Tuning the volume per atom of ZrTiPb2O6 (Pmm2) by biaxial strain in the (100) plane

The aim is to find the biaxial strain in the (100) plane that gives ZrTiPb2O6 (Pmm2) a volume per atom of 13.261 Å³, to within 0.020 Å³. Runs with LDA in CP2K settle the question. Runs are available only at the following settings: -1, -0.5, 0, +0.5 and +1 %.

At 0 %, the starting point, the result is 13.171 Å³. At this point the value is too low. We know that stretching a crystal usually gives it more volume. Following that, the next choice is +0.5 %, and the result is 13.252 Å³. That falls within the tolerance, which completes the search in two runs.